The goal here is to find, among 13 crystals that contain nitrogen, one with a band gap of 1.923 eV, within 0.100 eV. Candidates were calculated one after another with r2SCAN+rVV10 in VASP. Structures were relaxed with PBEsol first, and the properties were then calculated on those fixed structures with a different method. The mean atomic mass of every candidate is already known and is listed below.

| candidate | structure | mean atomic mass (u) |
|---|---|---|
| ZrN | rock salt | 53 |
| Re2N3F3 | C2 | 59 |
| HfNb4N5 | Immm | 62 |
| ZrN | zinc blende | 53 |
| Al4GaInN6 | Cm | 31 |
| NaNO3 | R-3c | 17 |
| Ga3AlN4 | Cm | 37 |
| Al2GaInN4 | P3m1 | 37 |
| Ti3CN2 | I4/mmm | 31 |
| GaInN2 | R-3m | 53 |
| Zr5C2N3 | R-3m | 52 |
| NbZn2BiN4 | Pm | 61 |
| ScInN2 | I4_1/amd | 47 |

The choice is guided by earlier results for crystals that contain nitrogen. In these, crystals with a higher mean atomic mass mostly have a smaller band gap.

The first candidate is Al4GaInN6, whose band gap comes out at 2.930 eV. That is too high, so a crystal with a higher mean atomic mass comes next: Ga3AlN4, with a mean atomic mass of 37 u. It gives 2.841 eV. The result lies above the target. We therefore moved to a higher mean atomic mass and tried ScInN2 (47 u), which gives 1.978 eV. This crystal is the one we were looking for, so the search stops here.